The objective was a mean nearest-neighbour distance of 2.6603 Å (tolerance 0.0020 Å) for ZnTe (zinc blende), adjusted through the biaxial strain in the (001) plane. Runs were done in GPAW with r2SCAN. No runs could be made outside the settings 0, +1.2, +2.4 and +3.6 %.

At +1.2 %, the initial run yielded 2.6499 Å. The last result was too low. The next setting, +3.6 %, was chosen on the side indicated by the fact that stretching a crystal usually moves its atoms apart. It gave 2.6702 Å. By linear estimate from the two latest runs, the target lay near +2.4 %. The next run used +2.4 % and gave 2.6600 Å. This satisfied the target value, 2.6603 Å, within the tolerance. The search was stopped after three runs.